Matching a wanted effective electron mass within crystals that contain oxygen

Which of 8 crystals that contain oxygen has an effective electron mass of 0.536 mₑ, within 0.010 mₑ? We calculate the effective electron mass one candidate at a time with PBE+D3(BJ) in ABINIT 10.8.3.

The minimum direct gap of each candidate is known from earlier calculations and is listed in the following table.

```
candidate  structure  minimum direct gap (eV)
Bi2IBrO2        P4mm                    1.997
LiHO          P4/nmm                    4.379
MgO        rock salt                    4.811
Ge2CO2         I-4m2                    1.469
BeO         wurtzite                    7.719
As2IBrO2        P4mm                    1.234
MgAl2SiO6      P-3m1                    1.463
Sb2IBrO2        P4mm                    1.650
```

Earlier results for crystals that contain oxygen show that those with a larger minimum direct gap mostly have a larger effective electron mass, and this guided the choice of candidates.

We begin with As2IBrO2, which gives 0.274 mₑ.

Since the result lies below the target, we turn to a crystal with a larger minimum direct gap, namely MgO (4.811 eV), which yields 0.354 mₑ.

With the result too low, the search moves to BeO, whose minimum direct gap of 7.719 eV is larger, and obtains 0.598 mₑ.

Taken together, the results so far and the rule that guided the search place the wanted crystal at a minimum direct gap between 4.811 eV and 7.719 eV, yet none of the candidates still untried falls in that interval. The closest result came from BeO, at 0.598 mₑ, and the search ends here after three runs.